### Which biaxial strain in the (111) plane gives AlAs (zinc blende) the wanted phonon-limited hole mobility at 300 K in the strained plane

Here I determine the biaxial strain in the (111) plane at which AlAs (zinc blende) reaches a phonon-limited hole mobility at 300 K in the strained plane of 363 cm²/(V s), within 10 cm²/(V s), by calculation with r2SCAN in VASP. The mobility also draws on other calculations: HSE06 bands from VASP, and GGA electron–phonon couplings from Quantum ESPRESSO. The settings available to me are -1, -0.5, 0, +0.5 and +1 %, and nothing in between.

My first calculation is at −0.5 %, and the result is 286 cm²/(V s). The result falls short of the target. I do not yet know the direction, so I try −1 % next, giving 370 cm²/(V s). I am now within the tolerance of the target and stop after two runs.